### Tuning the density of HfS2 (CdI2 type) through the biaxial strain in the (0001) plane

To find the biaxial strain in the (0001) plane at which HfS2 (CdI2 type) attains a density of 6.45 g/cm³, within 0.02 g/cm³, we performed a series of PBE+D3(BJ) calculations with GPAW. Since runs are possible only at -3, -2, -1 and 0 %, the answer is restricted to these values.

The first calculation, at 0 %, gives 6.23 g/cm³. It is known that stretching a crystal usually lowers its density. As the current result was too low, this pointed to -1 % as the next setting, and the run there gave 6.33 g/cm³. Drawing a straight line through the last two points suggests that the target is reached at roughly -2.2 %. At the nearest available setting, -2 %, the calculation yields 6.44 g/cm³. This value lies within the tolerance, so the search was complete after three runs.